### Biaxial strain in the (11-20) plane and the volume per atom of TiRu6Mo (P-6m2)

The biaxial strain in the (11-20) plane is varied until the calculated volume per atom of TiRu6Mo (P-6m2) comes within 0.02 Å³ of 13.66 Å³. All runs use PBEsol in VASP. The admissible settings for a run are limited to -1.6, -0.8, 0, +0.8 and +1.6 %.

The first run, at +1.6 %, gives 14.01 Å³. At this stage the result was too high. It is known that stretching a crystal usually gives it more volume. Accordingly, the search moved to 0 %, where the calculated value was 13.78 Å³. A straight line through the last two runs reaches the target at about −0.83 %. The nearest available setting, −0.8 %, gives 13.67 Å³. This result lies within the tolerance, and the search ended.